Tuning the lattice parameter a of Mg2FeH6 (Fm-3m) through the pressure

We determine, through calculations with r2SCAN in VASP, the pressure at which the lattice parameter a of Mg2FeH6 (Fm-3m) equals 6.25 Å within 0.02 Å. Runs were possible at 0, 5, 10 and 20 GPa and at no other settings, which limits the question to these points.

A first calculation at 20 GPa gives 6.00 Å. The value so far was too low. Because pressure usually shortens the lattice parameters, the next run used 10 GPa, which gave 6.15 Å.

The straight line through the two latest points crosses the target at about 3.3 GPa, and the nearest available setting, 5 GPa, yields 6.24 Å. That is close enough to the target of 6.25 Å, and the search is complete after three runs.